For SiGeO4 (P2_1/c), we vary the strain along [001] under uniaxial stress until the minimum direct gap matches 4.74 eV to within 0.01 eV, calculated with GLLB-SC in GPAW 26.7.0. All structures had been relaxed with PBE prior to these calculations. Runs can be carried out only at -1, 0, +1 and +2 %, with no intermediate settings.

The first run, at 0 %, gives 4.83 eV. Too high, but a single point leaves the direction open, so a second run follows at +1 %. It yields 4.78 eV. From a straight line through the last two runs, the target lies near +1.8 %. Running at the nearest setting, +2 %, yields 4.74 eV. This value falls inside the tolerance, which concludes the search.